**Finding a target basal-plane phonon-limited resistivity at 300 K within crystals of space group P4/mmm**

Among 10 crystals of space group P4/mmm, we look for a basal-plane phonon-limited resistivity at 300 K of 17 μΩ cm, allowing a tolerance of 1 μΩ cm. The basal-plane phonon-limited resistivity at 300 K is computed with PBEsol in the unnamed code, one candidate at a time.

Values of the Drude plasma energy are already available for all candidates from earlier calculations and are summarized in the following table.

```
candidate  Drude plasma energy (eV)
In4AuPd                        7.41
Zr2TiIn                        4.22
TiGaRu2                        4.99
TiMo5                          6.65
InAuPd2                        3.93
AlRu2Si                        6.55
ZrTaGe2                        4.33
NbWGe4                         3.92
NbW3                           7.32
TiTa3Ru2                       3.72
```

For crystals of space group P4/mmm, earlier results indicate that the basal-plane phonon-limited resistivity at 300 K is mostly lower when the Drude plasma energy is higher. The search makes use of this.

For ZrTaGe2, the first candidate, the basal-plane phonon-limited resistivity at 300 K comes out as 54 μΩ cm. This is too high, so a crystal with a higher Drude plasma energy comes next: In4AuPd, whose Drude plasma energy is 7.41 eV. It gives 7 μΩ cm. A straight line through the last two results puts the target at a Drude plasma energy of about 6.75 eV. Of the crystals left, TiMo5 comes nearest, with 6.65 eV, and gives 5 μΩ cm. The result for TiMo5 moved away from the target, against the rule of thumb, so the Drude plasma energy is not all that counts. The search continues. Since the result is too low, the next candidate should have a lower Drude plasma energy. We choose TiGaRu2, with 4.99 eV, and obtain 16 μΩ cm. This crystal matches the target of 17 μΩ cm within the tolerance and is the one that was looked for.